### Determination of the biaxial strain in the (100) plane that yields a prescribed strain normal to the plane in Ni3Ru7 (Amm2)

Calculations with r2SCAN in VASP 6.6.1 are used to find the biaxial strain in the (100) plane for which Ni3Ru7 (Amm2) attains a strain normal to the plane of -0.911 %, to within 0.100 %. The settings considered here are restricted to -1.6, -0.8, +0.8 and +1.6 %.

Starting at -0.8 %, the calculation gives 0.488 %. It is known that a crystal that is stretched in a plane usually gets thinner across it. With the current value too high, the calculation was therefore repeated at +0.8 %, which yielded -0.486 %.

From a straight line through the two most recent results, the target is expected at about +1.50 %. The run is made at +1.6 %, the nearest available setting, and gives -0.971 %. With this value, the target of -0.911 % is met within the tolerance, so the search was ended after three runs.